The question addressed here is which strain along [0001] under uniaxial stress gives In2SbP (R3m) a uniaxial stress of 1.2 GPa, to within 0.1 GPa. Runs are carried out with vdW-DF-cx in SIESTA 5.4.2. It should be borne in mind that the workflow permits runs at -1.5, -0.75, +0.75 and +1.5 % alone.

Run one is made at -0.75 % and gives -0.6 GPa. The value so far is too low. Since more stretching needs more tensile stress, the next setting lies on the side this indicates, and +1.5 % gives 1.2 GPa. This is within tolerance of the target, so the search ends here.